The maximum zone-centre phonon frequency without LO shift of Al4Sb3P (Pmm2) should come to 386.2 cm⁻¹, within 0.8 cm⁻¹. The question is which biaxial strain in the (001) plane achieves this. Runs with MACE-MPA-0+D3(BJ) in MACE are used to find out. The search is limited to -1, 0, +1 and +2 %. Runs cannot be made at any other setting.

The opening run uses +2 %. It yields 376.2 cm⁻¹. The first run used the setting at one end of the range. Its value was too low. Only settings on one side remain. The next run uses +1 %. It gives 381.2 cm⁻¹. The last two runs suggest, on a straight line, a setting of about 0.0 %. The nearest available one is 0 %. At 0 %, the value is 386.4 cm⁻¹. The result meets the target of 386.2 cm⁻¹ within the tolerance. The search stops after three runs.